Density of Ta2Nb2VN5 (P-6m2) as a function of biaxial strain in the (0001) plane

We search for the biaxial strain in the (0001) plane that brings the density of Ta2Nb2VN5 (P-6m2) to 11.082 g/cm³ ± 0.050 g/cm³, using PBEsol in VASP 6.6.1. Runs are restricted to -3, -1.5, 0, +1.5 and +3 %, with no intermediate settings possible.

Starting from +3 % gives 10.321 g/cm³. The current value is too low. It is known that stretching a crystal usually lowers its density. Accordingly, 0 % comes next and yields 10.841 g/cm³. A straight line through the last two runs reaches the target at about −1.4 %. The nearest available setting is −1.5 %, which gives 11.110 g/cm³. That matches the target of 11.082 g/cm³ within the tolerance, and the search stops here.

All runs described above are listed below in the order they were made.

| strain (%) | density (g/cm³) |
|---|---|
| 3 | 10.321 |
| 0 | 10.841 |
| −1.5 | 11.110 |